At which biaxial strain in the (001) plane does the volume per atom of Sr2P2CCl2 (C2/m) come to 27.6 Å³? The answer is found by calculations with PBE in VASP. A deviation of up to 0.1 Å³ is accepted. Only the settings -3, -2, -1 and 0 % are available for runs.

The first run is at -2 %. It gives 27.2 Å³.

The current value is too low. It is known that stretching a crystal usually gives it more volume. The search therefore moves to 0 %, which gives 27.6 Å³. This value lies within the tolerance. The search is complete after two runs.